Suppose we need a crystal with a formation energy of -2.70 eV/atom, within 0.10 eV/atom, and we have 10 crystals of space group P4/mmm to choose from. The formation energy is calculated with TPSS in VASP, one candidate at a time. The table below lists the mean nearest-neighbour distance of all candidates, taken from calculations done earlier.

```
candidate   mean nearest-neighbour distance (Å)
Sr3Ti2SnO9                               2.1339
Li5MoAs2N                                2.2321
TiTaC2                                   2.2014
HfTaC2                                   2.2700
Ru3WSi2                                  2.5271
Ba2TaInO6                                2.1919
Sn2SeS                                   2.9657
TaRu3Si2                                 2.5445
Sr2ZrTiO6                                2.1598
ZrTaC2                                   2.2850
```

We can let earlier results guide the search. Among crystals of space group P4/mmm, those with a larger mean nearest-neighbour distance have mostly also shown a higher formation energy.

A first calculation for Ru3WSi2 gives -0.50 eV/atom. The result is too high. Following our rule, we turn to Sr3Ti2SnO9, which has a smaller mean nearest-neighbour distance of 2.1339 Å, and obtain -2.90 eV/atom. From a linear estimate based on the last two results, the target lies at a mean nearest-neighbour distance of about 2.1667 Å. Among those left, Sr2ZrTiO6 is nearest (2.1598 Å) and gives -3.27 eV/atom. For Sr2ZrTiO6 the rule of thumb fails, since the value moved away from the target. We keep in mind that the mean nearest-neighbour distance is not all that counts and continue. To bring the value up toward the target, we pick a crystal with a larger mean nearest-neighbour distance, namely ZrTaC2 with 2.2850 Å. It yields -0.88 eV/atom. Estimate by straight line: mean nearest-neighbour distance ≈ 2.1897 Å. Next Ba2TaInO6 (2.1919 Å): -2.69 eV/atom. Since this result falls within the tolerance, we have found the crystal that matches -2.70 eV/atom, after five runs.